Finding a match in maximum zone-centre phonon frequency without LO shift among crystals that contain oxygen

Among 16 crystals that contain oxygen, I looked for one with a maximum zone-centre phonon frequency without LO shift of 939.6 cm⁻¹, give or take 30.0 cm⁻¹. Each candidate was calculated separately with PET-MAD-S 1.6+D3(BJ) in UPET.

These are the candidates, along with their mean atomic mass, which is already known:

```
candidate          structure  mean atomic mass (u)
CaAlSbO               P6_3mc                    51
ScTaO4                  P2/c                    48
BaO                rock salt                    77
SnO2                  P6_222                    50
LiTaO3                   R3c                    47
LiBiTeO6                Imma                    49
SiO2                  I4/mcm                    20
CoAgO2                  R-3m                    50
H15C14SO                 P-1                     7
TiWO5                   I4mm                    45
HfSi2O6                 C222                    37
NaLiHfMoO6                R3                    40
BaZrO3      cubic perovskite                    55
ZnO              zinc blende                    41
SrTiO3                   R3m                    37
LiTaO3                   R-3                    47
```

Among crystals that contain oxygen, the earlier data show mean atomic mass and maximum zone-centre phonon frequency without LO shift mostly moving in opposite directions: a higher mean atomic mass usually means a lower maximum zone-centre phonon frequency without LO shift. The choice of candidates follows that. Starting with CaAlSbO, the calculated maximum zone-centre phonon frequency without LO shift is 774.6 cm⁻¹. Too low means going to a lower mean atomic mass. For LiTaO3 (R3c) (mean atomic mass 47 u) the result is 913.4 cm⁻¹. It's within the tolerance, so this is the one. Total: two runs.